A volume per atom of 23.6 Å³, within 0.2 Å³, is the target for a search among 9 crystals that contain hafnium. Each candidate is calculated in turn with PBE in CP2K 2026.2.

Values of mean atomic mass, already known, are tabulated for the candidates below.

| candidate | structure | mean atomic mass (u) |
|---|---|---|
| Hf3TiO8 | P2/m | 59.28 |
| Ba2HfO4 | I4/mmm | 73.88 |
| ZrHfAlNi | F-43m | 88.85 |
| ZrHfTi2Si4 | Pmmm | 59.72 |
| ZrHf2NbSe8 | P-4m2 | 97.74 |
| Zr2Hf2Nb2C3N3 | Pm | 66.94 |
| HfTiNb2N4 | P2/m | 58.52 |
| HfPbO3 | Amm2 | 86.74 |
| HfSi5Ge3C3 | P3m1 | 47.74 |

Earlier results for crystals that contain hafnium show that those with a higher mean atomic mass mostly have a larger volume per atom. For crystals that contain hafnium, this is used to guide the choice. The search starts with HfPbO3, which gives 14.4 Å³. A higher mean atomic mass is sought because the last value is too low. The candidate ZrHf2NbSe8 (97.74 u) is taken and gives 23.6 Å³. The target of 23.6 Å³ is met, so this is the crystal that was looked for.